## The density of states near the Fermi level of films with (11-20) faces: looking for a match

The task is to find, among 9 films with (11-20) faces, one whose density of states near the Fermi level equals 0.37 states/eV per atom to within 0.03 states/eV per atom. Candidates are calculated one after another with PBEsol, using the unnamed code. Previous calculations have established the mean nearest-neighbour distance of all the candidates, which are summarised in the table below.

| candidate | crystal structure | film | mean nearest-neighbour distance (Å) |
|---|---|---|---|
| Al2InAsN2(11-20) | P3m1 | 8.7 Å | 2.00 |
| ZrNbN2(11-20) | P-6m2 | 6.1 Å | 2.09 |
| Si3C(11-20) | R3m | 4.9 Å | 1.98 |
| Hf2CrCN2(11-20) | P3m1 | 9.5 Å | 2.06 |
| Li2Mg4CoAu(11-20) | R-3m | 6.8 Å | 2.66 |
| ZrTiNbN3(11-20) | P3m1 | 4.6 Å | 2.09 |
| ThCd2(11-20) | – | 8 Å, Th at the surface | 3.05 |
| Co6Cu(11-20) | R-3m | 3.7 Å | 2.30 |
| LaYAl6(11-20) | P-6m2 | 16.1 Å | 2.83 |

Among films with (11-20) faces, previous calculations indicate that a larger mean nearest-neighbour distance usually goes with a higher density of states near the Fermi level. This trend informs which candidate to examine next.

Calculated first, LaYAl6(11-20) has a density of states near the Fermi level of 0.44 states/eV per atom. Since the value is too high, the next candidate should have a smaller mean nearest-neighbour distance. Li2Mg4CoAu(11-20), with 2.66 Å, gives 0.63 states/eV per atom. Contrary to expectation, Li2Mg4CoAu(11-20) lies further from the target. The mean nearest-neighbour distance alone does not decide the outcome, and the search goes on. Since the value is too high, the next candidate should have a smaller mean nearest-neighbour distance. Co6Cu(11-20), with 2.30 Å, gives 1.26 states/eV per atom. The result for Co6Cu(11-20) moved away from the target, against the rule of thumb, so the mean nearest-neighbour distance is evidently not all that counts. The search continues. With the value above the target, Si3C(11-20) is chosen for its smaller mean nearest-neighbour distance of 1.98 Å. Its result is 0.35 states/eV per atom. The result identifies this crystal as the one sought, which concludes the search.